## Solution: choosing among films that contain tantalum by density of states near the Fermi level

Here the candidates are 13 films that contain tantalum, and the target is a density of states near the Fermi level of 1.24 states/eV per atom within 0.02 states/eV per atom. We compute it with PBEsol in VASP for one crystal at a time. The mean nearest-neighbour distance of every candidate is already known from previous calculations. The values are collected here:

```
candidate,crystal structure,film,mean nearest-neighbour distance (Å)
TaSiC2(11-20),P3m1,6.4 Å,1.890
TaNi3(100),Pmmn,6.3 Å,2.478
YTaSi2(010),Pmc2_1,15.9 Å,2.567
Ta2WMo2(100),C2/m,19.4 Å,2.672
TaGe2Sb(11-20),R3m,7.3 Å,2.637
Zr2TaC2N(001),I4/mmm,13.7 Å,2.189
TaSi2C3(11-20),P3m1,4.7 Å,1.862
Ta2Se(100),P4/nmm,6.7 Å,2.622
TaAlRu2(110),P4/mmm,8.7 Å,2.588
TaWC(11-20),P3m1,6.1 Å,2.085
Ta3V2C5(001),–,"11 Å, V at the surface",2.099
TiTaSi3Ge(100),C2,8.4 Å,2.564
HfTa(11-20),R-3m,6.1 Å,2.808
```

Previous results for films that contain tantalum indicate that the density of states near the Fermi level is mostly higher when the mean nearest-neighbour distance is larger. That helps us choose among the candidates.

Our first candidate, TaSiC2(11-20), gives 0.28 states/eV per atom. As the value falls short of the target, the next candidate is chosen with a larger mean nearest-neighbour distance. This is HfTa(11-20) (2.808 Å), which yields 1.25 states/eV per atom. The search ends here, since this is the crystal we wanted.